# Which biaxial strain in the (0001) plane yields the wanted minimum direct gap in MoS2 (P6_3/mmc)

Which biaxial strain in the (0001) plane gives MoS2 (P6_3/mmc) a minimum direct gap of 1.546 eV? A deviation of up to 0.030 eV is accepted. The minimum direct gap is calculated with TASK in GPAW. Before these calculations, each structure was relaxed with rev-vdW-DF2. The choice of setting is limited to -1.5, 0, +1.5 and +3 %.

We start at 0 % and get 1.859 eV. That is too high. One run does not show which way to go, so we try -1.5 %. This gives 2.051 eV. A straight line through the last two runs reaches the target near +2.4 %. The nearest available setting is +3 %, which gives 1.529 eV. This is within the tolerance. The search ends.

The table lists all runs in the order they were made.

```
strain (%)  minimum direct gap (eV)
0                             1.859
-1.5                          2.051
3                             1.529
```